Among 12 crystals of space group P3m1, one with a density of 3.3 g/cm³ (tolerance 0.4 g/cm³) is sought. Each candidate is calculated in turn with PBEsol in GPAW.

The mean atomic mass, already known, is listed for each candidate:

```
candidate    mean atomic mass (u)
BeSiN2                      16.28
Sn2PbC3                     80.11
HgSnPbSe3                  127.24
Co2PtRh                    103.96
HgGeN2                      75.31
Si4SnC5                     29.11
CaMgTe2                     79.90
RuWCN                       77.73
CdCu3S4                     53.91
Ga2AsP                      61.34
Be2Cd4Se3S3                 66.73
MgZnGa2Ge2                  62.40
```

For crystals of space group P3m1, earlier results link a higher mean atomic mass mostly to a higher density. The next candidate is picked accordingly.

1. First: HgGeN2, giving 9.1 g/cm³.
2. Too high, hence Si4SnC5, with mean atomic mass 29.11 u, which is lower. It gives 4.2 g/cm³.
3. A straight line through the last two results puts the target at a mean atomic mass of about 20.62 u. Nearest among those left is BeSiN2 (16.28 u), which gives 3.2 g/cm³.

This is the crystal sought. The search took three runs.